## Which of the crystals that contain phosphorus reaches a target minimum direct gap

The target is a minimum direct gap of 2.153 eV, with a tolerance of 0.050 eV. We compute candidates from 11 crystals that contain phosphorus one after the other, using PBE0@PBE in GPAW. Before these calculations, we relax the crystal structures with PBEsol. Each candidate comes with a known mean atomic mass, as listed here:

```
candidate	mean atomic mass (u)
Ga2AsP (R3m)	61
AlTlAsP (P3m1)	84
Ga3AsP2 (I-4m2)	58
AlGa2AsP2 (Imm2)	51
ZnGeP2 (I-42d)	50
AlInAsP (R3m)	62
AuAsP2O7 (C2)	41
Ga3InP4 (Cm)	56
GaInP2 (Pmn2_1)	62
Ga3InAs2P2 (Pmm2)	67
Al5GaP3N3 (Cm)	28
```

Among crystals that contain phosphorus, a higher mean atomic mass has mostly gone together with a smaller minimum direct gap in earlier results, and the search makes use of this. For ZnGeP2, the first candidate, we obtain a minimum direct gap of 2.652 eV. Since the result is too high, we go to a higher mean atomic mass: Ga3AsP2, at 58 u, gives 2.823 eV. The result for Ga3AsP2 moves away from the target, against the rule of thumb. The mean atomic mass is not all that counts. We continue the search. To lower the result, we pick Ga3InAs2P2, whose mean atomic mass is higher at 67 u. The calculation gives 2.106 eV. That is within the tolerance, so the search has found its crystal.